Which of 9 films with (11-20) faces reaches an electron affinity of 3.87 eV, within 0.04 eV? We compute candidates one by one using HSEsol in the unnamed plane-wave code. Before these calculations, another method, PBEsol, relaxes the crystal structures.

The table lists the band gap of every candidate, taken from earlier calculations.

| candidate | crystal structure | film | band gap (eV) |
|---|---|---|---|
| InAgO2(11-20) | R-3m | 8.2 Å | 1.7 |
| Al2TeC(11-20) | R3m | 9.1 Å | 1.1 |
| Mg3ZnO4(11-20) | R-3m | 7.5 Å | 2.8 |
| AlInSbAs(11-20) | P3m1 | 10.8 Å | 1.5 |
| InAlN2(11-20) | R-3m | 6.2 Å | 0.4 |
| Mg2Zn3S5(11-20) | R3m | 7.7 Å | 3.9 |
| Al3InSb3As(11-20) | R3m | 8.7 Å | 0.9 |
| Zn3Hg2S5(11-20) | R3m | 5.9 Å | 2.7 |
| Mg2Zn2CdS5(11-20) | R3m | 5.9 Å | 3.6 |

Earlier results for films with (11-20) faces show that those with a larger band gap mostly have a smaller electron affinity. This guides the choice of candidates. We begin the search at Mg2Zn2CdS5(11-20), which yields 3.12 eV. Too low. We pick InAgO2(11-20) with a smaller band gap of 1.7 eV and obtain 4.13 eV. The result lies above the target. Next is Zn3Hg2S5(11-20), whose band gap is larger (2.7 eV), and it yields 3.86 eV. This crystal is the one the search looks for, so it stops here.